### Searching chlorine-doped crystals for a target change in volume per atom

Among 13 chlorine-doped crystals, we seek one whose change in volume per atom equals 2.145 % within 0.200 %. The change in volume per atom is computed with r2SCAN in the unnamed plane-wave code, for a single candidate per run. Earlier calculations already give the distance to the site's neighbours for every candidate. These values are collected in the following table.

```json
[
  {"candidate": "AgBr", "crystal structure": "wurtzite", "defect": "Cl-doped, cell of 48 atoms", "mean distance to neighbours (Å)": 2.60},
  {"candidate": "Sc2O3", "crystal structure": "C2/m", "defect": "Cl-doped, cell of 30 atoms", "mean distance to neighbours (Å)": 2.52},
  {"candidate": "La2SeS", "crystal structure": "P4/mmm", "defect": "Cl-doped, cell of 32 atoms", "mean distance to neighbours (Å)": 3.12},
  {"candidate": "PbSbS2Br", "crystal structure": "C2/m", "defect": "Cl-doped, cell of 30 atoms", "mean distance to neighbours (Å)": 3.01},
  {"candidate": "Zr2CN", "crystal structure": "R-3m", "defect": "Cl-doped, cell of 32 atoms", "mean distance to neighbours (Å)": 2.54},
  {"candidate": "Ge4Te3S", "crystal structure": "Cm", "defect": "Cl-doped, cell of 32 atoms", "mean distance to neighbours (Å)": 2.85},
  {"candidate": "MgSe", "crystal structure": "zinc blende", "defect": "Cl-doped, cell of 54 atoms", "mean distance to neighbours (Å)": 2.69},
  {"candidate": "Zr6CN3", "crystal structure": "R3", "defect": "Cl-doped, cell of 40 atoms", "mean distance to neighbours (Å)": 2.49},
  {"candidate": "ZnCuO2", "crystal structure": "P3m1", "defect": "Cl-doped, cell of 36 atoms", "mean distance to neighbours (Å)": 2.39},
  {"candidate": "BaLa2PdO5", "crystal structure": "P4/mbm", "defect": "Cl-doped, cell of 36 atoms", "mean distance to neighbours (Å)": 2.33},
  {"candidate": "WC", "crystal structure": "Immm", "defect": "Cl-doped, −1.5% biaxial strain in the (110) plane, cell of 32 atoms", "mean distance to neighbours (Å)": 2.49},
  {"candidate": "Na2MgC2O6", "crystal structure": "R-3", "defect": "Cl-doped, cell of 44 atoms", "mean distance to neighbours (Å)": 2.42},
  {"candidate": "MgZn3O4", "crystal structure": "P3m1", "defect": "Cl-doped, cell of 32 atoms", "mean distance to neighbours (Å)": 2.40}
]
```

Previous results for chlorine-doped crystals suggest a rule we can use here: a larger distance to the site's neighbours mostly comes with a smaller change in volume per atom. We pick candidates accordingly. Run 1: Cl-doped Na2MgC2O6, which gives 6.867 %. The result is above the target. We therefore choose a candidate with a larger distance to the site's neighbours, namely Cl-doped Ge4Te3S (2.85 Å), and obtain 0.391 %. The last two results, on a straight line, point to a distance to the site's neighbours of roughly 2.73 Å. Among those left, Cl-doped MgSe is closest (2.69 Å). Result: -0.074 %. Contrary to the rule of thumb, Cl-doped MgSe took us further from the target. The distance to the site's neighbours evidently does not decide everything, and the search goes on. We are below the target and go to a smaller distance to the site's neighbours: the calculation for Cl-doped Zr6CN3, with a distance to the site's neighbours of 2.49 Å, yields 2.084 %. This value matches the target of 2.145 %, so the crystal is the one sought, and we stop here.